# Finding the pressure that gives Si3Ge (Pmm2) a wanted minimum direct gap

We want the minimum direct gap of Si3Ge (Pmm2) to come to 0.480 eV, within 0.004 eV, by changing the pressure. Calculations with PBEsol in VASP show when it does. Keep in mind that runs can be done at 0, 1, 2, 3 and 4 GPa and nowhere in between.

The first run, at 0 GPa, gives 0.500 eV. The first result, taken at an end of the range, was too high. That leaves settings on one side only, so we go on with 2 GPa, which yields 0.459 eV.

A straight line through the last two runs reaches the target at about 1.0 GPa. The nearest available setting is 1 GPa, which gives 0.479 eV. That is close enough to the target of 0.480 eV, and we are done after three runs.